# Search among crystals that contain gallium for a target longitudinal speed of sound

To find which of 13 crystals that contain gallium reaches a longitudinal speed of sound of 4.211 km/s within 0.100 km/s, we ran SevenNet-0 calculations in SevenNet 0.13.0, one candidate at a time. The table below lists the volume per atom of each candidate, taken from earlier calculations.

| candidate | volume per atom (Å³) |
|---|---|
| Ba2LiGaO4 (P4/mmm) | 16.5 |
| GaB3As4 (Pmm2) | 15.8 |
| MnGaNiRh (Pmmm) | 13.4 |
| Al3GaCd4As4S4 (R3m) | 24.5 |
| Ga2Cu2Se3S (I4/mmm) | 18.2 |
| Ga2In2SbP3 (Cm) | 25.6 |
| AlGa2InSb4 (R3m) | 31.7 |
| Zn2Al3GaO8 (Cm) | 10.3 |
| GaIn6N7 (R3m) | 15.5 |
| Ga3InAs4 (P-43m) | 25.2 |
| Li2Ga2Se3S (C2) | 23.3 |
| AlGa2SbP2 (P3m1) | 23.2 |
| YGa3O6 (R3) | 11.1 |

The choice followed earlier results for crystals that contain gallium, in which a larger volume per atom was mostly accompanied by a lower longitudinal speed of sound.

The first candidate was Zn2Al3GaO8, and its longitudinal speed of sound came out as 7.317 km/s. This was too high, so a crystal with a larger volume per atom came next: AlGa2InSb4, whose volume per atom is 31.7 Å³. It gave 3.455 km/s. The last two results, on a straight line, pointed to a volume per atom of about 27.5 Å³. Among those left, Ga2In2SbP3 (25.6 Å³) was nearest. Its result was 3.979 km/s. Joining the last two results by a straight line gave a volume per atom of about 22.9 Å³. We took AlGa2SbP2, the nearest remaining candidate at 23.2 Å³, and got 4.830 km/s. A straight line through the last two results put the target at a volume per atom of about 24.9 Å³. The nearest remaining candidate was Ga3InAs4 (25.2 Å³), which gave 4.009 km/s. A linear estimate gave about 24.7 Å³ for the volume per atom. The closest candidate left was Al3GaCd4As4S4, with 24.5 Å³, and it came out at 4.259 km/s. This was the crystal we were looking for, so the search ended after six runs.